## Searching among crystals of space group P6/mmm for a crystal with a chosen maximum zone-centre phonon frequency without LO shift

Target for this search: a maximum zone-centre phonon frequency without LO shift of 843.2 cm⁻¹, within 20.0 cm⁻¹, among 10 crystals of space group P6/mmm. Candidates are calculated in turn with PET-MAD-S 1.6 in UPET.

From earlier calculations, bulk modulus is already known for each candidate:

| candidate | bulk modulus (GPa) |
|---|---|
| BaSb2 | 35 |
| Sc2Nb2Al3 | 104 |
| YMg2 | 34 |
| HfB2 | 189 |
| MoB2 | 219 |
| WO3 | 170 |
| WSe3 | 71 |
| Li4CuAsF3 | 43 |
| SrGa2 | 47 |
| WS3 | 84 |

Among crystals of space group P6/mmm, a higher bulk modulus has mostly gone with a higher maximum zone-centre phonon frequency without LO shift in earlier results, and the choice here follows this.

For the first candidate, HfB2, the maximum zone-centre phonon frequency without LO shift comes out at 753.1 cm⁻¹.

Too low. Next is MoB2, whose bulk modulus of 219 GPa is higher, with a result of 843.4 cm⁻¹.

With this result the crystal that was looked for has been found.